For ThFe2 (cubic Laves), the question was at which pressure its maximum atomic spin moment would equal 2.351 μB, within 0.010 μB. It was answered with r2SCAN+rVV10 calculations run in the unnamed plane-wave code. Only 0, 3, 6, 9 and 12 GPa were available as settings for the runs.

The first calculation was done at 0 GPa and gave 2.491 μB. Because the first run had already used an extreme setting and its value was too high, the search could only move in one direction. The next run used 3 GPa, which gave 2.413 μB. The straight line through the two latest points met the target at about 5.4 GPa. At 6 GPa, the nearest available setting, the result was 2.345 μB. This met the target: at 6 GPa the value was 2.345 μB, after three runs in all.

All runs described above are listed below in the order in which they were carried out.

| pressure (GPa) | max. spin moment of an atom (μB) |
|---|---|
| 0 | 2.491 |
| 3 | 2.413 |
| 6 | 2.345 |